To find which of 11 crystals that contain sodium had an effective electron mass of 0.27 mₑ (tolerance 0.02 mₑ), I calculated the effective electron mass candidate by candidate using VASP with PBEsol.

The minimum direct gap of each candidate was already known from earlier calculations:

| candidate | minimum direct gap (eV) |
|---|---|
| Na3YBr6 (Fm-3m) | 3.09 |
| CsNaSeO4 (P-3m1) | 3.46 |
| Na2SnAs2 (Ibam) | 0.75 |
| NaSc2AgO4 (C2/m) | 2.83 |
| NaGeNO (Pca2_1) | 3.04 |
| Na2S (antifluorite) | 2.42 |
| NaLi2F3 (Immm) | 7.47 |
| NaCaP (P-62m) | 1.28 |
| NaLiSc2Hf4O12 (Pm) | 4.05 |
| Na2TaNbO6 (P4/m) | 2.26 |
| BaNaHfNbO6 (F-43m) | 2.44 |

For crystals that contain sodium, a larger minimum direct gap had mostly gone with a larger effective electron mass in earlier results. I chose candidates with that in mind.

My first pick was CsNaSeO4, with a result of 0.50 mₑ.

The result was above the target, so the next candidate needed a smaller minimum direct gap. I chose Na2S (2.42 eV), which gave 0.28 mₑ.

Since that was close enough to 0.27 mₑ, this crystal was the one sought.